At what biaxial strain in the (001) plane is the strain normal to the plane of YIr2 (cubic Laves) equal to 0.52 %, within 0.10 %? PBEsol calculations in Quantum ESPRESSO give the answer. The available settings are -1, -0.5, +0.5 and +1 %, and no others can be run.

The first run, at -1 %, gives 1.08 %.

The value so far is too high. Since a crystal that is stretched in a plane usually gets thinner across it, the next setting is -0.5 %. It gives 0.53 %.

That result is close enough to 0.52 %. The search stops after two runs.